# Biaxial strain in the (001) plane as a control on the band gap of Ga2O3 (C2/m)

Using TASK in VASP, the biaxial strain in the (001) plane is varied until the band gap of Ga2O3 (C2/m) lies within 0.02 eV of 4.01 eV. The crystal structures had been relaxed with r2SCAN before these calculations. The available settings were limited to -2, -1, 0, +1 and +2 %.

With the setting at 0 %, the first result is 4.12 eV. The result lies above the target. To find out which way to move, the next run is made at −1 %, which gives 4.22 eV. Linear estimation from the last two runs gives about +1.1 %. At +1 %, the closest setting available, the result is 4.01 eV. This is within the tolerance, and the search ends after three runs.